The pressure is sought at which TiTaAl2 (Pmmm) has a Fermi velocity of 4.20 ×10⁵ m/s, with a tolerance of 0.01 ×10⁵ m/s. Calculations with PBE in SIESTA decide the question. Calculations are available only at the following settings: 0, 1.5, 3 and 6 GPa.

The first run, at 0 GPa, gives 4.07 ×10⁵ m/s. An extreme setting was used first and gave a value below the target. The search is thus confined to the settings on the opposite side, of which 1.5 GPa is taken next. It yields 4.11 ×10⁵ m/s. The linear estimate based on the last two runs is 4.9 GPa. At 6 GPa, the nearest setting available, the result is 4.20 ×10⁵ m/s. With this result the target of 4.20 ×10⁵ m/s is reached within the tolerance, and the search stops.